**Matching a required elastic constant C33 among crystals of space group P-62m**

Here the task is to find, among 12 crystals of space group P-62m, a crystal with an elastic constant C33 of 133.63 GPa, within 20.00 GPa. The elastic constant C33 is calculated in the unnamed code with PBE, candidate by candidate.

Earlier calculations give the volume per atom of each candidate, as listed below.

| candidate | volume per atom (Å³) |
|---|---|
| CaLiAs | 21.1 |
| Ni6Sn2C | 12.6 |
| ZrTa2N3 | 11.9 |
| MgAgP | 17.8 |
| MgCuP | 14.9 |
| LiMgP | 15.9 |
| Mg3ZnIn2 | 22.5 |
| LaInAu | 25.9 |
| ZrHf5N6 | 11.8 |
| Rb5AuSe3 | 42.8 |
| TaNb5N6 | 10.9 |
| Mg6Si2B | 17.8 |

For crystals of space group P-62m, previous results indicate that the elastic constant C33 is mostly lower where the volume per atom is larger. The search uses this to select candidates. For ZrTa2N3, the first candidate, the calculated elastic constant C33 is 621.55 GPa. The result is too high. The next candidate therefore has a larger volume per atom: LaInAu, at 25.9 Å³, which gives 99.45 GPa. A straight line through the last two results puts the target at a volume per atom of about 25.0 Å³. Among the crystals left, Mg3ZnIn2 comes nearest, with 22.5 Å³, and it gives 68.21 GPa. The rule of thumb fails for Mg3ZnIn2, whose result lies further from the target. Other things besides the volume per atom matter, and the search continues. To raise the value, a crystal with a smaller volume per atom is needed. CaLiAs, with 21.1 Å³, gives 107.33 GPa. To raise the value, a crystal with a smaller volume per atom is needed. MgAgP, with 17.8 Å³, gives 128.78 GPa. This crystal meets the target, and the search ends after five runs.